At which share of Si replaced by Pb does Si3GeSn2 (P3m1) have a lattice parameter a of 4.19 Å, within 0.03 Å? To find out, we run PET-OMat-S calculations in UPET 0.3.1 at several settings. Here the available settings are 0, 33.3, 66.7 and 100 %, and results exist for no others.

Starting at 100 %, the result is 4.75 Å. We started at one end of the available settings, and the value there is too high. Only the settings on the opposite side can help, so the next run uses 33.3 % and yields 4.37 Å. On a straight line through the last two points, the target lies at about 2 %. The closest setting we can use is 0 %, and there the result is 4.19 Å. This meets the target of 4.19 Å within the tolerance, which ends the search.